Calculations with LDA in VASP 6.6.1 were run on 11 crystals of space group R-3m, one at a time, to find one whose refractive index reached 2.28 within 0.02.

Earlier calculations had given the band gap for every candidate. These values are listed below.

| candidate | band gap (eV) |
|---|---|
| K2CdSe2O6 | 3.982 |
| KLaO2 | 3.579 |
| SrCaO2 | 3.140 |
| SrCdO2 | 1.791 |
| SrCaTe2 | 1.280 |
| CsICl2 | 2.009 |
| SrCaS2 | 2.017 |
| LiICl2 | 1.365 |
| Cs2ICl | 3.842 |
| NaLaO2 | 4.055 |
| LiBiF4 | 4.158 |

Guide for the choice: in earlier results for crystals of space group R-3m, those with a larger band gap mostly had a lower refractive index.

1. The first crystal calculated was SrCaTe2, with a result of 2.60.
2. Since the value was too high, the next candidate needed a larger band gap. SrCaO2, at 3.140 eV, was run and gave 1.98.
3. Linear estimate from the last two results: target at a band gap of about 2.240 eV. Closest remaining candidate was SrCaS2 (2.017 eV). Result: 2.28.

The value fell within the tolerance, so the search ended with this crystal.